Target mean nearest-neighbour distance of ZnAs (Pbca) and the corresponding strain along [010] under uniaxial stress

A mean nearest-neighbour distance of 2.496 Å, within 0.001 Å, was sought for ZnAs (Pbca) by varying the strain along [010] under uniaxial stress. All runs were performed with PBE in VASP. Runs are restricted to the settings -1.2, 0, +1.2 and +2.4 %.

Initially, a value of 2.480 Å was obtained at 0 %. The result up to this point was too low. This, together with the fact that stretching a crystal usually moves its atoms apart, led to +1.2 % being calculated next, and 2.488 Å was obtained.

According to a straight line through the two latest results, the target lies at about +2.4 %. At +2.4 %, the nearest possible setting, 2.496 Å was obtained. The target of 2.496 Å was thus met within the tolerance, and no further runs were made.